## Finding the pressure at which Na2Ti3Cl8 (R-3m) reaches a target volume per atom

We sought the pressure at which the volume per atom of Na2Ti3Cl8 (R-3m) reaches 22.4 Å³, within 0.1 Å³, using PET-OMat-S calculations in UPET. Within this study, runs can be made at 0, 1, 2 and 4 GPa and at no other setting.

The first run, at 0 GPa, gives 23.6 Å³. At this stage the result was too high. It is known that pressure lowers the volume per atom, so 1 GPa was chosen next, giving 22.8 Å³. Moving further in the same direction, to 2 GPa, yields 22.1 Å³. Linear interpolation between the results for the adjacent settings 1 GPa and 2 GPa reaches the target of 22.4 Å³ at about 1.6 GPa, but no available setting lies there. Both results fall outside the tolerance, and the closer one, 22.1 Å³, belongs to 2 GPa.